# Setting the biaxial strain in the (0001) plane to get the target volume per atom for HfTi4N5 (R-3m)

To see where the volume per atom of HfTi4N5 (R-3m) comes to 9.82 Å³ within 0.02 Å³, I varied the biaxial strain in the (0001) plane and calculated each case with PET-OMAD-S in UPET 0.3.1. The settings available to me are -2, -1, 0, +1 and +2 %, and nothing in between.

My first run, at -2 %, gave 9.50 Å³. The last result was too low, and since stretching a crystal usually gives it more volume, -1 % was the sensible next setting. That run gave 9.60 Å³. The last two runs, joined by a straight line, point to about +1.2 %. I went with +1 %, the closest I could do, which gave 9.82 Å³. That falls within the tolerance, so I did not need further runs. It took three runs in all.